This search looked for the share of Br replaced by Se that brought the lattice parameter b of BeBr2 (Ibam) to 10.33 Å, within 0.02 Å, using rev-vdW-DF2 calculations in VASP 6.6.1. Only 0, 5, 12.5 and 25 % were available as settings for the runs.

A first run was made at 12.5 %, giving 10.64 Å. Since the result was too high and a single run did not show the direction, 25 % was tried next. The value there was 10.66 Å. The last step went the wrong way, so the next run was at 0 %, on the other side. It gave 10.33 Å. Since this lay within the tolerance, the search was complete.